## Screening crystals that contain copper for a given Debye temperature

Which of 13 crystals that contain copper has a Debye temperature of 234 K, within 8 K? We answer this by calculating the Debye temperature of one candidate after another with PET-MAD-S 1.6 in UPET 0.3.1. The following table lists the volume per atom of the candidates, taken from earlier calculations.

```
candidate       structure  volume per atom (Å³)
Cu2HgSiTe3Se           Cc                 27.00
Ba4Cu4SbAsP2         Imm2                 25.27
TiZnCu2Se4          I-42m                 21.95
CaZn2Cu3             Cmmm                 15.55
Al2CuIr            P4/mmm                 13.24
Al4Cu4Se7S           Imm2                 21.13
CdCu2SiSe4           Aem2                 22.85
Li2LaYCu4P4         P-3m1                 15.56
AlGaCuSe4             I-4                 23.62
GaCuTe2            P4/mmm                 22.77
Cd2Cu4Si2Te7Se         P1                 27.65
AlCu2Ag             P-3m1                 13.95
InCuSeS                Pm                 22.80
```

Earlier results for crystals that contain copper link a larger volume per atom to a lower Debye temperature in most cases, and the candidates are chosen accordingly. Li2LaYCu4P4 is calculated first and gives a Debye temperature of 401 K. To lower the result, we select Cu2HgSiTe3Se, with a larger volume per atom of 27.00 Å³. Its value is 174 K. From the last two results, a linear estimate suggests a volume per atom of about 23.98 Å³. Among the remaining crystals, AlGaCuSe4 (23.62 Å³) is closest, and its value is 230 K. The search is thus complete after three runs, with this crystal as the result.